Take 13 crystals that contain silicon. We're looking for a Debye temperature of 392.24 K, to within 20.00 K. We compute one candidate at a time, with MACE-MPA-0 in MACE.

The table lists the mean atomic mass for each candidate. We have those numbers already.

| candidate | structure | mean atomic mass (u) |
|---|---|---|
| Si7Sn | P-43m | 39 |
| PtWMoSi3 | Amm2 | 93 |
| Si5GeSn2 | Cmm2 | 56 |
| SiSn2Pb | P2_1/m | 118 |
| Ni2PtIrSi4 | Pm | 77 |
| HfTa3Si3Ge | Pm | 110 |
| ZrFe6Si5Ge | P-6m2 | 49 |
| Sr3SiS | Imma | 65 |
| HfTaSi | Fmmm | 129 |
| ZrTiSiSnO8 | P-1 | 34 |
| Co3RuSi2Ge2 | Cm | 60 |
| NbWSi4 | Cmmm | 65 |
| PdPtSi | half-Heusler | 110 |

Earlier results on crystals that contain silicon tell us something. Mean atomic masses and Debye temperatures mostly move in opposite directions there. A higher mean atomic mass points to a lower Debye temperature. That guides the search.

Start with Si7Sn. It comes out at 433.13 K. The value is too high, so we move to a higher mean atomic mass. We take ZrFe6Si5Ge (49 u) and get 561.18 K. The result for ZrFe6Si5Ge moved away from the target. That goes against the rule of thumb. So the mean atomic mass isn't all that counts. We keep going. Being above the target, this result points to a crystal with a higher mean atomic mass. Ni2PtIrSi4, whose mean atomic mass is 77 u, gives 400.21 K. That matches 392.24 K. This is the one. It took three runs.